The aim is to find which of 12 crystals that contain oxygen has a maximum zone-centre phonon frequency without LO shift of 672.90 cm⁻¹ to within 10.00 cm⁻¹. Candidates are taken one at a time and calculated with LDA in SIESTA.

From earlier calculations, the mean nearest-neighbour distance of each candidate is already known. The values are listed below.

```json
[
  {"candidate": "Ba2TiPbO6", "structure": "P4/mmm", "mean nearest-neighbour distance (Å)": 2.16},
  {"candidate": "SrCu2O3", "structure": "Cmmm", "mean nearest-neighbour distance (Å)": 1.99},
  {"candidate": "MgIn2O4", "structure": "spinel", "mean nearest-neighbour distance (Å)": 2.07},
  {"candidate": "CaCuSeO", "structure": "Pmmm", "mean nearest-neighbour distance (Å)": 2.25},
  {"candidate": "ZnCdSn2O4", "structure": "P4/mmm", "mean nearest-neighbour distance (Å)": 2.36},
  {"candidate": "In2CdO4", "structure": "spinel", "mean nearest-neighbour distance (Å)": 2.18},
  {"candidate": "GaAu2BiO4", "structure": "P-3m1", "mean nearest-neighbour distance (Å)": 2.07},
  {"candidate": "MgO", "structure": "rock salt", "mean nearest-neighbour distance (Å)": 2.09},
  {"candidate": "ScZnGaO4", "structure": "R3m", "mean nearest-neighbour distance (Å)": 1.95},
  {"candidate": "W2MoO9", "structure": "Cmmm", "mean nearest-neighbour distance (Å)": 1.89},
  {"candidate": "ZnSnO2", "structure": "I4mm", "mean nearest-neighbour distance (Å)": 2.07},
  {"candidate": "BaTiO3", "structure": "P4mm", "mean nearest-neighbour distance (Å)": 2.09}
]
```

In crystals that contain oxygen, as earlier results show, the maximum zone-centre phonon frequency without LO shift mostly decreases as the mean nearest-neighbour distance becomes larger. This served as our guide in the search.

The search begins with CaCuSeO. Its maximum zone-centre phonon frequency without LO shift is 443.71 cm⁻¹. To bring the value up, we take MgO, which has a smaller mean nearest-neighbour distance (2.09 Å). This gives 411.61 cm⁻¹. Against expectation, MgO took us further from the target. The mean nearest-neighbour distance is clearly not the only factor, so we keep searching. To bring the value up, we take W2MoO9, which has a smaller mean nearest-neighbour distance (1.89 Å). This gives 1001.92 cm⁻¹. A straight-line estimate through the latest two results gives a mean nearest-neighbour distance of about 2.00 Å. Of the candidates not yet calculated, SrCu2O3 lies nearest, at 1.99 Å, and yields 623.89 cm⁻¹. A linear estimate from the last two results gives a mean nearest-neighbour distance of about 1.98 Å. The closest remaining candidate is ScZnGaO4, at 1.95 Å. It gives 672.87 cm⁻¹. This is the crystal we were looking for, so the search ends here.